Candidates: 11 elemental crystals. Target: an elastic constant C11 of 244.79 GPa, within 20.00 GPa. Method revPBE, code GPAW, one candidate per run. Previously calculated volume per atom for each candidate:

```
candidate     volume per atom (Å³)
Ge (diamond)                 24.45
Si (diamond)                 20.78
Au (bcc)                     18.67
Mo (bcc)                     15.91
Ir (fcc)                     14.58
Ti (fcc)                     17.71
W (bcc)                      16.25
Pt (fcc)                     15.82
Sn (diamond)                 37.44
Au (fcc)                     18.52
Cu (fcc)                     12.37
```

For elemental crystals, previous results link a larger volume per atom to a lower elastic constant C11 in most cases, which informs the next choice. Starting with Au (bcc) gives an elastic constant C11 of 115.32 GPa. This is too low, so the next candidate has a smaller volume per atom: Ir, with 14.58 Å³. It gives 569.42 GPa. Linear estimate: volume per atom about 17.50 Å³. Nearest remaining candidate: Ti, at 17.71 Å³. Result: 129.88 GPa. A straight line through the last two results puts the target at a volume per atom of about 16.89 Å³. Of the remaining candidates, W comes nearest, with 16.25 Å³. It gives 503.83 GPa. The search ended without a match. The wanted crystal should have a volume per atom between 16.25 Å³ and 17.71 Å³. None of the untried candidates lies in this interval. Closest: Ti, with 129.88 GPa.